It is to be determined at which share of N replaced by As the mean nearest-neighbour distance of GaIn3N4 (Pm) is 2.0771 Å, with a tolerance of 0.0200 Å. PBEsol calculations in SIESTA 5.4.2 are used for this. Calculations can be carried out only at the following settings: 0, 25, 50, 87.5 and 100 %.

A first run was made at 100 %, giving 2.5650 Å.

The first run used an extreme setting and gave too high a value. The search can therefore proceed in one direction only, and 50 % is selected next. The result is 2.2357 Å.

Drawing a straight line through the last two results gives about 26 % for the target. At 25 %, the nearest setting available, 2.1607 Å was found.

The direction of the last step was correct, but it did not go far enough. At 0 %, further on, 2.0764 Å was obtained.

The value is accepted, since it falls within the tolerance of the target. The search ends after four runs.